**A target minimum direct gap among crystals of space group P1**

The aim is to find which of 12 crystals of space group P1 has a minimum direct gap of 1.9 eV, within 0.1 eV. The minimum direct gap is calculated for one candidate at a time with PBE in VASP. The crystal structures had been relaxed with PBEsol before these calculations.

The following table gives the known mean atomic mass of each candidate.

```
candidate,mean atomic mass (u)
SiSeS,46
SiGe2SnO8,35
Mg4Si2GeSnN8,29
GeSeS,61
Si2GeN4,26
ZrHf2Sn3N8,65
HfSiCO6,35
ZrHf2Ge3N8,56
Ti2SiGeN4O2,28
ZrHf2Si3N8,46
SiGeSn2O8,39
SnSeS,77
```

The choice was guided by earlier results for crystals of space group P1, among which those with a higher mean atomic mass mostly have a smaller minimum direct gap. The first calculation, for Ti2SiGeN4O2, gives 2.6 eV. This is too high, so a crystal with a higher mean atomic mass is next: SiGeSn2O8, whose mean atomic mass is 39 u. It gives 2.7 eV. Against the rule of thumb, SiGeSn2O8 gives a result further from the target. The mean atomic mass alone therefore does not decide the outcome, and the search goes on. Since the value is too high, the next candidate is ZrHf2Ge3N8, with a higher mean atomic mass of 56 u. Its result is 2.4 eV. Too high, so a crystal with a higher mean atomic mass is tried: GeSeS, at 61 u, which gives 1.9 eV. The result matches the target of 1.9 eV within the tolerance, so this crystal is the one sought.